Which of 16 indium-doped crystals has a change in volume per atom of 0.4 %, within 0.1 %? The change in volume per atom is calculated with SevenNet-0 in SevenNet, one candidate at a time.

Earlier calculations have given the distance to the site's neighbours for every candidate. These values are collected below.

\begin{tabular}{lrrr}
\hline
candidate & crystal structure & defect & mean distance to neighbours (Å) \\
\hline
Li4GaAu2Pb & R3m & In-doped, cell of 32 atoms & 3.011 \\
NiSi2 & fluorite & In-doped, cell of 24 atoms & 2.476 \\
Al3GaO6 & R3 & In-doped, cell of 40 atoms & 2.149 \\
Sr2CuAsO6 & Fm-3m & In-doped, cell of 40 atoms & 2.092 \\
Na6HgSb & P-6m2 & In-doped, cell of 48 atoms & 3.471 \\
Ga4SbAs3 & P3m1 & In-doped, cell of 32 atoms & 2.678 \\
Zr2AlN & P6\_3/mmc & In-doped, cell of 32 atoms & 3.171 \\
Sr3CrN3 & P6\_3/m & In-doped, cell of 28 atoms & 2.162 \\
LaAl3Au & I4mm & In-doped, cell of 25 atoms & 2.772 \\
MgCdSn2O6 & R3 & In-doped, cell of 40 atoms & 2.210 \\
Si3GeO8 & Pmmm & In-doped, cell of 48 atoms & 2.076 \\
Ba2ZnAsN & P2\_1/m & In-doped, cell of 40 atoms & 2.193 \\
Al2CdTe4 & I-4 & In-doped, cell of 35 atoms & 2.892 \\
Si5Sn3 & R3m & In-doped, cell of 32 atoms & 2.646 \\
ZnCr2S4 & spinel & In-doped, cell of 28 atoms & 2.486 \\
BaPdSiGe2 & I4mm & In-doped, cell of 25 atoms & 2.800 \\
\hline
\end{tabular}

The choice is guided by earlier results for indium-doped crystals, in which the change in volume per atom is mostly smaller where the distance to the site's neighbours is larger.

1. The first crystal calculated is In-doped Li4GaAu2Pb, with a change in volume per atom of −1.3 %.
2. Too low a value calls for a smaller distance to the site's neighbours, and In-doped NiSi2, with 2.476 Å, is calculated next, yielding 2.6 %.
3. By a straight line through the last two points, the target lies near a distance to the site's neighbours of 2.778 Å. In-doped LaAl3Au, with 2.772 Å, comes closest and gives 1.4 %.
4. A straight line through the last two results puts the target at a distance to the site's neighbours of about 3.019 Å. Of the remaining candidates, In-doped Al2CdTe4 comes nearest (2.892 Å) and gives 0.4 %.

The search is ended here, since this crystal is the one sought. It was found after four runs.